For SiGe3 (R3m), the share of Ge replaced by Sn is sought at which the density equals 4.47 g/cm³ to within 0.03 g/cm³. The runs are done with SevenNet-l3i5 in SevenNet. Runs are available only at 0, 33.3, 66.7, 83.3 and 100 %.

The first run, at 66.7 %, gives 4.99 g/cm³.

The value is above the target. To find the direction, a second run is made at 100 %, giving 5.02 g/cm³.

Because the last change moved away from the target, the next run goes to 33.3 % and yields 4.77 g/cm³.

The direction was correct, the step too short. A run at 0 % gives 4.48 g/cm³.

The target of 4.47 g/cm³ is met within the tolerance, and the search is complete.

All runs are listed below in the order in which they were carried out.

```
share replaced (%),density (g/cm³)
66.7,4.99
100,5.02
33.3,4.77
0,4.48
```